Here the task is to find, among 12 crystals that contain cadmium, a crystal whose mean nearest-neighbour distance is 2.23 Å, with a tolerance of 0.01 Å. Each candidate is calculated separately with PET-OMat-S+D3(BJ), running UPET. What I have to start with is the mean atomic mass of each candidate, listed below.

```
candidate   structure  mean atomic mass (u)
BaCd2AsP         P4mm                  93.6
Ga2CdSnAs4      I-42m                  83.8
Zn3CdS4          P3m1                  54.6
CdHgBr4         P-4m2                 105.4
Zn3CdTe4         Pmm2                 102.4
BeCdSeS           R3m                  58.1
Cd5Te2Se3        Imm2                 105.4
CdSnAs2         I-42d                  95.2
MgCdBr2Cl2         Cm                  61.2
Ga2CdSe4          I-4                  81.1
CdS               R3m                  72.2
CdCl2            R-3m                  61.1
```

Earlier results tell me that, for crystals that contain cadmium, the mean nearest-neighbour distance mostly follows the mean atomic mass. This guides which candidate I try next. To begin, I calculate Ga2CdSe4 and obtain a mean nearest-neighbour distance of 2.47 Å. That is too high, so I turn to a crystal with a lower mean atomic mass: BeCdSeS, at 58.1 u. It gives 2.23 Å. That meets the target 2.23 Å within the tolerance, so the search ends with this crystal.